Calculations with PBEsol, carried out in VASP, are used to find the biaxial strain in the (010) plane that brings the band gap of MgZnO2 (Cm) to 1.548 eV, within 0.010 eV. Calculations are available only at the following settings: -1, 0, +1 and +2 %.

At 0 %, the starting point, the result is 1.688 eV. Since one run cannot show the direction, a second is made at +2 % after this high value. It returns 1.546 eV. That result meets the target of 1.548 eV within the tolerance, so no further runs are needed. Interpolation between the runs places an exact 1.548 eV at roughly +1.97 %.